Using PBEsol in CP2K 2026.2, we calculated the density of one candidate at a time, looking among 11 crystals of space group Amm2 for a value of 4.3 g/cm³ within 0.4 g/cm³. Before any runs were made, the mean atomic mass of every candidate was available, and the table listed it.

| candidate | mean atomic mass (u) |
|---|---|
| TiWSi4 | 57 |
| Sr2HfTiO6 | 50 |
| Al2In2SbP3 | 62 |
| VMoSi3Ge | 51 |
| ScNbPt2 | 132 |
| TiMoH | 48 |
| SrZrO3 | 45 |
| TaNb2VO10 | 41 |
| NiPtGe | 109 |
| ScTaPt2 | 154 |
| ScVPt2 | 122 |

For crystals of space group Amm2, earlier results indicated that a higher mean atomic mass mostly went with a higher density. We used this to choose among the candidates.

The first candidate was TiWSi4, whose density came out as 6.8 g/cm³. The last value exceeded the target, so TaNb2VO10, with its lower mean atomic mass of 41 u, was calculated next, giving 4.2 g/cm³. This crystal met the target within the tolerance, and the search ended after two runs.